Change in volume per atom of HfSnO4 (P-4m2) as a function of pressure

We determine, with PBEsol in ABINIT, the pressure at which HfSnO4 (P-4m2) attains a change in volume per atom of −4.706 % to within 0.300 %. The accessible settings are restricted to 5, 10, 15 and 20 GPa.

We begin at 15 GPa and obtain −6.819 %. Since the result is too low and a single run fixes no direction, 20 GPa is tried next and gives −8.562 %. From a straight line through the last two points, the target lies near 8.9 GPa. The run at 10 GPa, closest to it, yields −4.860 %. This satisfies the tolerance, and the search is complete after three runs.